## The biaxial strain in the (0001) plane at which Ga3Sb2As (P3m1) reaches the wanted density

We looked for the biaxial strain in the (0001) plane that brings the density of Ga3Sb2As (P3m1) to 5.43 g/cm³, with a tolerance of 0.01 g/cm³, using PBEsol in VASP. The runs were limited to -1.5, -0.75, 0, +0.75 and +1.5 %, so no other settings were available to us.

The run at 0 % comes out at 5.49 g/cm³. So far the value is too high. We know that stretching a crystal usually lowers its density, so the next step was +1.5 %, which gave 5.37 g/cm³. From a straight line through the last two runs we expect the target at about +0.75 %. The nearest setting is +0.75 %, giving 5.43 g/cm³. This meets the target of 5.43 g/cm³ within the tolerance, which ends the search.

For reference, the following table collects every run described above in the order they were done.

| strain (%) | density (g/cm³) |
|---|---|
| 0 | 5.49 |
| 1.5 | 5.37 |
| 0.75 | 5.43 |